# Finding the thickness of a hydrogen-capped film with (311) faces that gives Ge (diamond) the wanted band gap

This search concerns Ge (diamond). We want the thickness of a hydrogen-capped film with (311) faces at which its band gap is 1.4 eV, within 0.1 eV. All runs use PBE in VASP. Only the settings 3.5, 5.2, 7 and 8.7 Å can be used for the runs.

The first run is at 5.2 Å. It gives 1.8 eV. The result is above the target. To find the direction, we run at 3.5 Å. This gives 2.4 eV. We went the wrong way. A run on the other side, at 8.7 Å, gives 1.1 eV. The target lies between the results at 5.2 Å and 8.7 Å. So we try 7 Å, which lies between them. The result is 1.4 eV. This is within the tolerance, so the search ends.

The following table gives each run from the steps above, in the order they were made.

```
thickness (Å),band gap (eV)
5.2,1.8
3.5,2.4
8.7,1.1
7,1.4
```